Question: which of 12 crystals of space group P6/mmm that contain oxygen has a volume per atom of 9.2 Å³, within 0.8 Å³? The volume per atom is calculated for one candidate at a time with PBE in the unnamed code.

For guidance, the table gives the already known mean atomic mass of every candidate.

```
candidate,mean atomic mass (u)
SnBiO2,89.9
SrZr2O3,53.0
SrFeO4,34.6
NaAl2O3,20.8
Ge2TeO3,53.5
HfNiO4,50.2
Mg2O5,18.4
Y3NbO,75.1
Ta2SiO3,73.0
BiSb2O2,96.9
FeO2,29.3
Hf3Ta2O,152.2
```

Guided by earlier results for crystals of space group P6/mmm that contain oxygen, where a higher mean atomic mass mostly came with a larger volume per atom, the search picks candidates accordingly.

1. Run 1: SnBiO2, with 21.7 Å³.
2. Next, FeO2, picked for its lower mean atomic mass of 29.3 u because the last value was too high. It returns 9.2 Å³.

This is the crystal the search was looking for, so it ends here.